## Worked exercise: finding the pressure that gives TiW2MoSe8 (Pmm2) a chosen lattice parameter b

We want the pressure at which TiW2MoSe8 (Pmm2) has a lattice parameter b of 12.49 Å. A deviation of up to 0.01 Å is acceptable. The calculations use PBE+D3(BJ) in VASP 6.6.1. Runs are possible only at the settings 0, 0.5, 1 and 1.5 GPa.

A first calculation at 0 GPa yields 12.61 Å. The value so far is too high. We know that pressure usually shortens the lattice parameters. This tells us which side to search. The next setting is 0.5 GPa, and it gives 12.53 Å. The value moved toward the target without reaching it. So we go further, to 1 GPa. The result is 12.47 Å. Look at the neighbouring settings 0.5 GPa and 1 GPa. Their results bracket 12.49 Å. Both miss the tolerance. The best available choice is 1 GPa, at 12.47 Å. Interpolating linearly gives an estimate of about 0.83 GPa.